# Screening crystals of two elements for a target formation energy

The aim is to find, among 11 crystals of two elements, one with a formation energy of -0.53 eV/atom, to within 0.03 eV/atom. The formation energy is calculated with LDA in SIESTA, one candidate at a time. For each candidate, the mean nearest-neighbour distance from earlier calculations is as follows.

| candidate | structure | mean nearest-neighbour distance (Å) |
|---|---|---|
| Ni3Ge | Cu3Au type | 2.47 |
| GaTe | R3m | 2.54 |
| CuSe | Pmmn | 2.41 |
| OsSb2 | Pnnm | 2.62 |
| LiNb | CsCl type | 2.66 |
| VZn3 | Cu3Au type | 2.62 |
| Pd2Si | antifluorite | 2.43 |
| V2C | CdI2 type | 2.00 |
| CsBi2 | cubic Laves | 3.59 |
| GaN | wurtzite | 1.94 |
| MgSb2 | Amm2 | 3.00 |

In crystals of two elements, as earlier results show, a higher formation energy mostly accompanies a larger mean nearest-neighbour distance. The search uses this as a guide. A first calculation, for VZn3, gives -0.09 eV/atom. Above target. Next is V2C, whose mean nearest-neighbour distance is smaller, at 2.00 Å. It returns -0.53 eV/atom. This crystal is the one sought, and the search ends.